The question is at which share of Sr replaced by Ba the volume per atom of SrCl2 (fluorite) reaches 29.69 Å³, within 0.20 Å³. I answer it with PET-OMAD-S calculations in UPET 0.3.1. The available runs cover 0, 25, 50, 75 and 100 %, with nothing in between.

My first run is at 25 %. It gives 28.52 Å³. That is too low, and one run does not tell me which way to go, so I make a second run at 75 %. It gives 30.66 Å³. A straight line through the last two runs reaches the target at about 52 %. The nearest setting available is 50 %, and it gives 29.56 Å³. This meets the target 29.69 Å³ within the tolerance, so no further runs are needed.